This workflow looks for the biaxial strain in the (001) plane that brings the mean nearest-neighbour distance of TaPb2BiO6 (Amm2) to 2.094 Å, with a tolerance of 0.001 Å. The calculations use PBE in VASP. Runs are available only at the following settings: 0, +0.8, +1.6 and +2.4 %.

The first run, at 0 %, gives 2.079 Å.

The next setting follows from the fact that stretching a crystal usually moves its atoms apart. Since the value so far is too low, the run is made at +0.8 %, and the result is 2.084 Å.

The last two results define a straight line that reaches the target at about +2.40 %. Since the closest setting available is +2.4 %, the next run uses it and gives 2.094 Å.

With this result inside the tolerance, the workflow stops, having used three runs in total.